At what strain along [001] under uniaxial stress does TiGa5Co (P4/mmm) reach a transverse strain of 0.7 %, to within 0.1 %? To find out, we run PBE calculations in VASP 6.6.1 at several settings. Calculations are possible at -2, -1, +1 and +2 %, and at no other settings.

To begin, we calculate at +1 %. The result is -0.3 %. We know that a crystal that is stretched in one direction usually shrinks across it. With the current value too low, the workflow steps to -1 % and obtains 0.3 %. Drawing a straight line through the last two points puts the target near -2.3 %. We run at -2 %, the closest setting we can use, and get 0.7 %. Since the value is within the tolerance, the workflow stops at this point.

The table below lists every run described above, in the order they were carried out.

| strain (%) | transverse strain (%) |
|---|---|
| 1 | -0.3 |
| -1 | 0.3 |
| -2 | 0.7 |